For Sb2S3 (single layer), the lattice parameter a depends on the share of Sb replaced by Bi. The aim is a lattice parameter a of 3.820 Å, within 0.009 Å. We calculate it with PET-MAD-S 1.6 in UPET. Only the settings 0, 25, 50, 75 and 100 % can be computed. Values between them are not available.

The first setting is 75 %. It gives 3.973 Å.
The result lies too high. A single run cannot tell us the direction. A second run at 100 % gives 4.011 Å.
The last step went the wrong way. The next run is at 50 %, on the other side. It gives 3.930 Å.
This moved toward the target but stopped short. A run further along, at 0 %, gives 3.826 Å.
That value falls within the tolerance, and the search stops here.